We want the biaxial strain in the (010) plane at which TiTaSi2 (Immm) has a Fermi velocity of 5.346 ×10⁵ m/s, give or take 0.020 ×10⁵ m/s, and find it with PBE in CP2K 2026.2. The set of possible runs is fixed: 0, +1, +2 and +3 %.

At 0 %, the first value obtained is 5.442 ×10⁵ m/s. The first setting tried sits at the edge of the range, and the result was too high. Only settings on one side are left to try. +1 % comes next and yields 5.388 ×10⁵ m/s. On a straight line through the two most recent points, the target would be met at about +1.8 %. The closest available setting, +2 %, gives 5.300 ×10⁵ m/s. No setting meets the tolerance. The target of 5.346 ×10⁵ m/s lies between the results for +1 % and +2 %, which are neighbours among the available settings, but neither is close enough. The nearer of the two is +1 %, at 5.388 ×10⁵ m/s. A straight line between the two results reaches the target at about +1.5 %.